### Which biaxial strain in the (11-20) plane gives the mean nearest-neighbour distance we want for MgHCl (P6_3/mmc)

The question for this entry: at which biaxial strain in the (11-20) plane does the mean nearest-neighbour distance of MgHCl (P6_3/mmc) reach 2.043 Å, within 0.001 Å? We answer it with PBEsol calculations in GPAW 26.7.0. The setup allows runs at 0, +0.75, +1.5 and +2.25 % and at nothing in between.

We start at 0 % and get 2.028 Å.

The value so far is too low. Since stretching a crystal usually moves its atoms apart, the next setting to try is +1.5 %, which gives 2.043 Å.

That meets the target of 2.043 Å within the tolerance, so no further runs are needed.